### The volume per atom of crystals of space group P4/nmm that contain silicon and the selection of a candidate

The question here is which of 14 crystals of space group P4/nmm that contain silicon has a volume per atom of 16.7 Å³, within 0.4 Å³. The volume per atom is calculated for one candidate at a time with PBE in VASP 6.6.1. Each candidate's mean atomic mass is known in advance, as the following table shows.

| candidate | mean atomic mass (u) |
|---|---|
| TaSiAs | 94.7 |
| ZrSiTe | 82.3 |
| ZrVSi | 56.8 |
| YFeSi | 57.6 |
| SmNi10Si2 | 61.0 |
| WSiAs | 95.6 |
| Hg3SiO5 | 78.9 |
| HoNi10Si2 | 62.2 |
| Zn3SiO5 | 33.8 |
| SmZnSi | 81.3 |
| HfSiTe | 111.4 |
| CaFe10Si2 | 50.4 |
| TbCoIrSi2 | 93.3 |
| Cd3SiO5 | 49.5 |

As earlier results for crystals of space group P4/nmm that contain silicon show, those with a higher mean atomic mass tend to have a larger volume per atom, which serves as a guide in choosing candidates.

A first calculation for YFeSi yields 17.7 Å³. To bring the value down, the next candidate is CaFe10Si2, whose mean atomic mass is lower at 50.4 u. The result is 12.7 Å³. A straight line through the last two results puts the target at a mean atomic mass of about 56.2 u. Of the candidates left, ZrVSi comes nearest at 56.8 u, and it gives 16.4 Å³. Since the result is close enough to the target of 16.7 Å³, this is the crystal sought, found after three runs.